# Reaching a target maximum zone-centre phonon frequency without LO shift in SnS2 (CdI2 type) by varying the strain along [1-100] under uniaxial stress

The question addressed by these PBEsol+D3 calculations in SIESTA 5.4.2 is at which strain along [1-100] under uniaxial stress the maximum zone-centre phonon frequency without LO shift of SnS2 (CdI2 type) equals 335.88 cm⁻¹, within a tolerance of 0.50 cm⁻¹. Runs can be performed at -1, 0, +1 and +2 %, and at no settings in between.

The search begins at 0 %, with a result of 338.89 cm⁻¹. The result exceeds the target, and one run is not enough to tell which way to go. At +2 %, the second run yields 332.67 cm⁻¹. According to a straight line through the previous two runs, the target lies at about +1.0 %. At +1 %, the setting closest to this, the calculation gives 335.82 cm⁻¹. This meets the target of 335.88 cm⁻¹ within the tolerance, so the search stops after three runs.